Adjusting the pressure to reach a target density in Li4NbO4 (I4/m)

For Li4NbO4 (I4/m), the aim was to find the pressure at which the density reaches 3.77 g/cm³, to within 0.03 g/cm³. The calculations were made with PBEsol in Quantum ESPRESSO. As it stands, we can compute results at 0, 4, 8, 12 and 16 GPa and at no other settings.

The first run, at 0 GPa, gave 3.23 g/cm³. With the result too low, I relied on the fact that pressure raises the density. That points towards 8 GPa, which gave 3.52 g/cm³. The last two runs, joined by a straight line, suggest about 14.9 GPa. At 16 GPa, the nearest setting available, the result was 3.75 g/cm³. With this result the target is met within the tolerance, after three runs.